The aim here is to find the strain along [001] under uniaxial stress at which Y2Ga8Co (P4/mmm) attains a volume per atom of 17.73 Å³, to within 0.02 Å³. The answer comes from calculations with r2SCAN, run in the unnamed code. Calculations are available only at the following settings: -2, -1, 0, +1 and +2 %.

An initial run is made at -1 %, and it gives 17.64 Å³. It is well established that stretching a crystal usually gives it more volume. As the current result was too low, the setting +1 % was the sensible next choice, and it returned 17.83 Å³. The two latest results, joined by a straight line, suggest about -0.1 %. At 0 %, the closest available value, the calculation gives 17.73 Å³. The result falls within the tolerance, which concludes the search.